Adjusting pressure to reach a chosen band gap in LiAlSi (half-Heusler)

Question: at which pressure does the band gap of LiAlSi (half-Heusler) reach 0.218 eV, within 0.008 eV? Calculations with r2SCAN in GPAW are used to find out. Runs can be done only at 0, 2.5, 5 and 7.5 GPa.

Starting at 0 GPa, the calculation gives 0.329 eV. First run used the outermost setting, and the value was too high. That leaves settings on one side only. Next: 5 GPa, which gives 0.221 eV. This meets the target of 0.218 eV. Search ends.